This search looks for the pressure that brings the lattice parameter b of Sc2PCl (Fmmm) to 7.456 Å. A deviation of up to 0.003 Å is accepted. All runs use r2SCAN in VASP. The set of possible settings was limited to 0, 3, 6 and 9 GPa.

A first calculation at 0 GPa returns 7.490 Å.

The value obtained so far is too high. Since pressure usually shortens the lattice parameters, the search moves to 3 GPa. This run gives 7.456 Å. The result is within the tolerance. No further runs are needed.